Search for a given volume per atom among crystals of 5 elements

The question addressed here is which of 15 crystals of 5 elements has a volume per atom of 21.79 Å³, within 0.50 Å³. The volume per atom is calculated for one candidate at a time with r2SCAN+rVV10 in the unnamed code. The following table lists the candidates together with their mean atomic mass, which is already known.

| candidate | mean atomic mass (u) |
|---|---|
| SrCaZrSnO6 (F-43m) | 43.36 |
| Sr2Ti2Bi2OF2 (I4/mmm) | 82.55 |
| MgZn3Cd2Se3S3 (P31m) | 64.86 |
| SrHfSnPbO6 (Pmmm) | 68.80 |
| CsRbK2Nb4O12 (I4/mmm) | 43.01 |
| TiNbW2Se4S4 (P-6m2) | 79.38 |
| ScNb2InSe4S4 (Cm) | 65.81 |
| Mg2Zn2Cd2Se5S (P3m1) | 69.26 |
| Co3Mo3Si2GeSn (Pm) | 71.22 |
| LaScFeBiO6 (R3) | 54.47 |
| AlGa6InSb6As2 (Imm2) | 90.03 |
| Zr2TiSnN4Cl4 (Fmm2) | 45.57 |
| Sr2Ti2Sb2OF2 (I4/mmm) | 63.17 |
| CaTi2PbSO5 (Amm2) | 45.51 |
| BaCaWPbO6 (I-4) | 66.44 |

Prior results for crystals of 5 elements suggest that the volume per atom is mostly larger where the mean atomic mass is higher, and the search makes use of this relation. Starting with Co3Mo3Si2GeSn, the calculated volume per atom amounts to 14.42 Å³. Because this value is below the target, the next calculation concerns AlGa6InSb6As2, whose mean atomic mass is higher, at 90.03 u. It returns 27.84 Å³. A straight line through the last two results places the target at a mean atomic mass of about 81.55 u. Among the remaining candidates, Sr2Ti2Bi2OF2 comes nearest, with 82.55 u, and gives 20.00 Å³. The search ended without a match. The results obtained and the rule that guided the search indicate that the sought crystal would have a mean atomic mass between 82.55 u and 90.03 u, yet none of the remaining candidates falls within that range. The closest result was that of Sr2Ti2Bi2OF2, at 20.00 Å³.